Calculations with r2SCAN in VASP 6.6.1 are run on 9 crystals of two elements in turn. The aim is a mean nearest-neighbour distance of 2.11 Å. The tolerance is 0.03 Å. The mean atomic mass of every candidate is already known and is listed below.

| candidate | structure | mean atomic mass (u) |
|---|---|---|
| NiAu | R-3m | 128 |
| Ga4I7 | R-3m | 106 |
| ZnSe | NiAs type | 72 |
| Ti2Cu3 | I4/mmm | 57 |
| TaAl5 | P6_322 | 53 |
| Tl4Pt | Im-3m | 203 |
| LuCd | CsCl type | 144 |
| MnCo2 | CdI2 type | 58 |
| AlN | zinc blende | 20 |

Earlier results cover crystals of two elements. They show that a higher mean atomic mass mostly comes with a larger mean nearest-neighbour distance. The workflow uses this to pick candidates. The first calculation is for LuCd. The mean nearest-neighbour distance is 3.16 Å. The target is lower than this result. The next choice is TaAl5, whose mean atomic mass is lower, at 53 u. It gives 2.78 Å. This result is too high. The next candidate therefore has a lower mean atomic mass. It is AlN, with a mean atomic mass of 20 u. Its result is 1.89 Å. No crystal meeting the target of 2.11 Å was found. The search rule and the computed results narrow the mean atomic mass to the range from 20 u to 53 u. None of the candidates not yet computed lies within that range. The closest computed value was 1.89 Å, for AlN.